# The density of crystals of space group R-3m that contain selenium and selection of a candidate with the target value

Which of 10 crystals of space group R-3m that contain selenium has a density of 7.59 g/cm³, within 0.10 g/cm³, was determined by calculating the density of the candidates one by one with PBEsol in VASP 6.6.1.

Values of the mean atomic mass, available for all candidates beforehand, are collected below.

| candidate | mean atomic mass (u) |
|---|---|
| NaAsSe2 | 64 |
| Sn2Pb3Se5 | 125 |
| Sn5Se4S | 94 |
| SnPb4Se5 | 134 |
| Sr4Se3S | 77 |
| Ge5Se4S | 71 |
| CsBiSe2 | 125 |
| LiCoSe2 | 56 |
| ZrTiSe4 | 76 |
| Pb5Se4S | 138 |

Earlier results for crystals of space group R-3m that contain selenium show that those with a higher mean atomic mass mostly have a higher density. This trend was used to guide the choice of candidates.

1. The search was started with SnPb4Se5, giving 7.96 g/cm³.
2. Since the value exceeded the target, Sn2Pb3Se5, with a lower mean atomic mass of 125 u, was calculated next, yielding 7.55 g/cm³.

This crystal matches the target of 7.59 g/cm³ within the tolerance and was accordingly taken as the result of the search.